The task is to find the biaxial strain in the (0001) plane that gives TiTaW2Mo4 (R-3m) an in-plane stress of −1.264 GPa, to within 0.200 GPa. The runs use SevenNet-0 in SevenNet 0.13.0. Calculations are available only at the following settings: -1, -0.5, +0.5 and +1 %.

Starting at +1 %, the run gives 1.944 GPa. The value so far is too high. Since more stretching needs more tensile stress, the next run moves to −0.5 %, which gives −1.240 GPa. The search is complete, since the result now meets the target of −1.264 GPa within the tolerance. It used two runs.